Using MACE-MPA-0 in MACE 0.3.16, we looked for the pressure at which the volume per atom of Hf5SiN8 (R-3m) comes to 12.199 Å³, allowing a deviation of 0.060 Å³. The available runs are restricted to 0, 5, 10 and 15 GPa, and intermediate settings were not computed.

Starting at 15 GPa, we obtain 11.627 Å³. It is known that pressure lowers the volume per atom. As the value so far is too low, the search turned to 5 GPa, where the result was 12.098 Å³.

That step went the right way but not far enough, so we moved further to 0 GPa, which gives 12.380 Å³. The search ends without a match. The settings 0 GPa and 5 GPa are neighbours, and the target of 12.199 Å³ falls between their results, yet both miss the tolerance. The closest result, 12.098 Å³, comes from 5 GPa. Interpolating linearly between the two suggests about 3.2 GPa.